Protocol: setting the strain normal to the plane of LaRu2Ge2 (I4/mmm) through the biaxial strain in the (110) plane

The question here is which biaxial strain in the (110) plane gives LaRu2Ge2 (I4/mmm) a strain normal to the plane of 1.3 %, to within 0.1 %. Calculations with PBEsol, run in the unnamed plane-wave code, are used to answer it. Within this protocol, a run can be made at each of -2, -1, +1 and +2 %, and at no setting outside this list.

We begin at +1 %, which yields -0.6 %.

So far the result is too low. It is known that a crystal that is stretched in a plane usually gets thinner across it. The search therefore continues with -2 %, and the calculation returns 1.3 %. This value satisfies the tolerance, so the protocol stops at this point.